# Finding the volume per atom that gives W (Pm-3m) a chosen pressure

The task here is to find the volume per atom that brings the pressure of W (Pm-3m) to −8 GPa, with a tolerance of 2 GPa. The answer comes from calculations with BLYP using the unnamed plane-wave code. Calculations are available only at the following settings: 17.564, 18.328, 19.855 and 21.382 Å³.

At 17.564 Å³, the first calculation gives 18 GPa. The value so far is too high. Since a smaller volume means a higher pressure, the next setting should lie on the side this indicates, so we try 18.328 Å³. It gives 8 GPa.

From a straight line through the two most recent results, the target lies at about 19.55 Å³. So the next run is at 19.855 Å³, the nearest available setting. It gives −7 GPa. This is within the tolerance of the target, so the search ends here.